Target: an elastic constant C12 of 40.6 GPa, within 5.0 GPa. Candidates: 15 crystals of two elements. Method: PBE in VASP, one candidate per run.

The volume per atom of the candidates, from earlier calculations, is listed below.

\begin{tabular}{lr}
\hline
candidate & volume per atom (Å³) \\
\hline
Cu2Se (antifluorite) & 16.6 \\
ScCd (CsCl type) & 22.3 \\
AlFe3 (Fm-3m) & 11.8 \\
AgSn2 (fluorite) & 26.3 \\
SrO (rock salt) & 17.6 \\
Si3Sb4 (I-43d) & 27.4 \\
CdS (wurtzite) & 26.1 \\
Mg7V (Fm-3m) & 21.6 \\
Li3Ga (Fm-3m) & 16.0 \\
RuSe2 (Pa-3) & 18.0 \\
Co3Mo (Cu3Au type) & 11.5 \\
VB2 (P6/mmm) & 7.8 \\
Zr2Zn (I4/mmm) & 20.5 \\
GaP (zinc blende) & 20.9 \\
AgAu (P4/mmm) & 17.8 \\
\hline
\end{tabular}

Among crystals of two elements, those with a larger volume per atom mostly have a lower elastic constant C12, according to earlier results. The search uses this trend.

We start with ScCd. It gives 58.0 GPa.

This is too high, so a crystal with a larger volume per atom is next: CdS, with 26.1 Å³. It gives 45.2 GPa.

The result for CdS is 45.2 GPa, within the tolerance. The search needed two runs.